Using VASP with rev-vdW-DF2, we look for the biaxial strain in the (0001) plane at which the volume per atom of Mo2TeSe2S (P3m1) comes to 21.197 Å³, to within 0.050 Å³. Runs are possible only at 0, +1, +2 and +3 %.

With +3 % as the starting point, the value is 21.810 Å³.
So far the result is too high. Because stretching a crystal usually gives it more volume, the search turns to +1 %. The run there gives 21.163 Å³.
The target of 21.197 Å³ is met within the tolerance, and the search is complete after two runs.